# Finding the biaxial strain in the (110) plane that gives K2HF (P4/mmm) the wanted band gap

The goal is a band gap of 3.85 eV for K2HF (P4/mmm), with a tolerance of 0.01 eV, and the setting we vary is the biaxial strain in the (110) plane. Each run is a PBEsol calculation in the unnamed code. The set of possible runs is limited to 0, +1, +2 and +3 %.

Starting at 0 %, the result is 3.90 eV. So the opening run was at the edge of the range, and it gave too high a value. There is no room to go further out, which means every remaining candidate is on one side. We take +2 % next and get 3.80 eV. A straight line through the last two results hits the target at roughly +1.0 %. The nearest setting to that is +1 %, which gives 3.85 eV. With 3.85 eV at +1 %, the target is met, after three runs altogether.

The table below gathers the runs we just walked through, listed in the order they were done.

| strain (%) | band gap (eV) |
|---|---|
| 0 | 3.90 |
| 2 | 3.80 |
| 1 | 3.85 |